The density of SrHfNi2Sb2 (R3m) is to be brought to 8.125 g/cm³, within 0.005 g/cm³, by a suitable choice of strain along [1-100] under uniaxial stress. The calculations use PBEsol in VASP 6.6.1. For this question the available settings are -2, -1, 0, +1 and +2 %. No other values can be computed.

The result of the first run, at 0 %, is 8.109 g/cm³. It is known that stretching a crystal usually lowers its density. As the value obtained so far is too low, the search moves to -2 %, and the result there is 8.148 g/cm³.

A straight line through the last two runs reaches the target at about -0.8 %. The nearest available setting is -1 %, which gives 8.125 g/cm³. The result lies within the tolerance, and the search stops here.